# Finding the biaxial strain in the (11-20) plane that gives Hf2Si3C5 (P3m1) the wanted band gap

At which biaxial strain in the (11-20) plane does the band gap of Hf2Si3C5 (P3m1) reach 0.892 eV, within 0.010 eV? I answer this question with PBEsol calculations in VASP. For this question, I am limited to 0, +1, +2 and +3 %.

My first run is at 0 %. The result is 1.133 eV. At the extreme setting I started from, the result was too high. With just one direction left open, +1 % is next, and it gives 1.072 eV. The last step went the right way but not far enough, so I go further, to +3 %. It gives 0.898 eV. The result is close enough to the target, so I end the search after three runs.